### Finding the share of Si replaced by Ge that gives NaGaSi2O6 (C2/c) a desired volume per atom

We want to find the share of Si replaced by Ge at which NaGaSi2O6 (C2/c) has a volume per atom of 11.153 Å³, to within 0.060 Å³, using MACE-MPA-0 calculations in MACE 0.3.16. Calculations are available only at the following settings: 0, 25, 50, 75 and 100 %.

At 75 %, the first run gives 11.729 Å³.

The value is above the target, but a single run does not show the direction, so we try 25 % next and obtain 11.177 Å³. This is close enough to 11.153 Å³ to end the search, which took two runs in total.